Using MACE with MACE-MPA-0, candidates from 9 crystals that contain calcium are calculated one by one until one has a shear modulus of 28.2 GPa within 2.0 GPa. Earlier calculations give the formation energy of each candidate:

| candidate | structure | formation energy (eV/atom) |
|---|---|---|
| CaCd5O6 | P-62m | -1.468 |
| CaScSi | P4/nmm | -0.507 |
| Ca4SnAs | I4mm | -0.730 |
| Ca2TiRuO6 | P4/mmm | -2.531 |
| CaEuTi2O6 | P4/mmm | -3.260 |
| Ba3Ca3Hg4 | Amm2 | -0.426 |
| CaZnCd2O4 | P1 | -1.686 |
| CaAg4As2 | R-3m | -0.295 |
| SrCaC2O6 | R-3 | -2.452 |

The choice is guided by earlier results for crystals that contain calcium: where the formation energy is higher, the shear modulus is mostly lower.

The first candidate is Ba3Ca3Hg4, and its shear modulus comes out as 8.5 GPa. Too low. Turning to a lower formation energy, the next candidate is CaCd5O6 (-1.468 eV/atom), which gives 24.5 GPa. Linear estimate: a formation energy near -1.709 eV/atom. The closest remaining candidate is CaZnCd2O4 at -1.686 eV/atom, which yields 20.3 GPa. The result for CaZnCd2O4 moved away from the target, against the rule of thumb, so formation energy is not all that counts. The search goes on. Since the result falls short of the target, SrCaC2O6 follows, with a lower formation energy of -2.452 eV/atom, and yields 27.0 GPa. SrCaC2O6 meets the target of 28.2 GPa with 27.0 GPa, after four runs.